This search went through 12 crystals that contain selenium to find one with a band gap of 0.707 eV, within 0.070 eV, with the band gap obtained for each candidate in turn from LDA calculations in Quantum ESPRESSO 7.5. All structures used here had first been relaxed with PBEsol.

The following table lists the mean atomic mass, already known for each candidate.

| candidate | structure | mean atomic mass (u) |
|---|---|---|
| Pb2SeSO6 | Pm | 62.14 |
| NaYSe2 | R-3m | 67.46 |
| HgCdSe2 | P3m1 | 117.74 |
| Pd2TeSeS2 | Pc | 80.59 |
| Al2SeS | Pmn2_1 | 41.25 |
| OsSe2 | Pa-3 | 116.06 |
| Cd4SeS3 | Pm | 78.10 |
| TaNbSe5 | I4mm | 95.53 |
| BiSbTe2Se2 | Cm | 123.98 |
| ZnCdSe2 | P3m1 | 83.93 |
| MgCdSeS | P3m1 | 61.94 |
| PdSeS | Pca2_1 | 72.48 |

The choice of the next candidate followed earlier results for crystals that contain selenium, in which a higher mean atomic mass was mostly accompanied by a smaller band gap.

The first candidate was TaNbSe5, whose band gap came out at 0.000 eV.

Since the value was too low, the next candidate had a lower mean atomic mass. This was Cd4SeS3, with a mean atomic mass of 78.10 u, and it gave 0.674 eV.

With this result close enough to 0.707 eV, the search among the crystals was complete.